**Screening crystals that contain chlorine for a target volume per atom**

Among 11 crystals that contain chlorine, we searched for one with a volume per atom of 23.6 Å³, within 0.7 Å³, calculating one candidate at a time with the unnamed plane-wave code at the r2SCAN+rVV10 level.

The table below gives the known mean atomic mass for all candidates.

| candidate | structure | mean atomic mass (u) |
|---|---|---|
| TiCoCl6 | R3 | 39.9 |
| MgCl2 | CdI2 type | 31.7 |
| AgBiPCl | Pmn2_1 | 95.8 |
| PtIClO8 | R3 | 44.1 |
| CoCl2 | R-3m | 43.3 |
| SnPbCl4 | P4/nmm | 78.0 |
| PbHCl2 | P2_1/c | 69.8 |
| H5C9SClO | P-1 | 11.6 |
| TiGaCl6 | R3 | 41.3 |
| K2BrCl | P4/mmm | 48.4 |
| CsCaCl3 | cubic perovskite | 55.9 |

Since earlier results for crystals that contain chlorine show that a higher mean atomic mass mostly goes with a larger volume per atom, the candidates are chosen with this in mind.

1. We began with H5C9SClO, whose volume per atom comes out as 10.8 Å³.
2. Being too low, this led us to a candidate with a higher mean atomic mass, namely CsCaCl3 (55.9 u), for which the calculation gives 30.9 Å³.
3. On a linear estimate, the target should be met at a mean atomic mass near 39.8 u. TiCoCl6, with a mean atomic mass of 39.9 u, is the nearest of the remaining crystals and gives 22.6 Å³.
4. On a linear estimate from the two most recent results, the target corresponds to a mean atomic mass near 41.8 u. The closest remaining candidate is TiGaCl6, at 41.3 u. Its result is 23.7 Å³.

This matches the target of 23.6 Å³ within the tolerance, so this crystal is the one in question.